Among 11 crystals that contain zinc, the one with a volume per atom of 10.8 Å³, within 0.7 Å³, was sought. The volume per atom was calculated for one candidate at a time at the MACE-MPA-0 level with MACE. Values of the mean atomic mass, available for all candidates beforehand, are collected below.

```
candidate,mean atomic mass (u)
Mg9ZnCd2O12 (C2/m),29.2
Mg3ZnHg2Se6 (P1),84.4
ZnCdGeO4 (Pmc2_1),44.9
ZrZn2 (cubic Laves),74.0
ZnIn4CdO8 (F-43m),54.6
ZnAlGaO4 (I-4),32.3
MgZnHgSe3 (Cm),87.9
Zn6CdO7 (R3m),44.0
Li2ZnSiSe2S2 (C2),41.2
Zn2TeSe (Pmc2_1),84.3
ZnHg3Se4 (Cm),122.9
```

The choice of the next candidate was based on earlier results for crystals that contain zinc, according to which a higher mean atomic mass is mostly accompanied by a larger volume per atom.

For ZnAlGaO4, the first candidate, the volume per atom was calculated as 12.9 Å³. A crystal with a lower mean atomic mass was required, since the result was too high. For Mg9ZnCd2O12, with 29.2 u, the calculation yielded 10.4 Å³. Agreement within the tolerance was thereby obtained, and the search among the crystals was ended after two runs.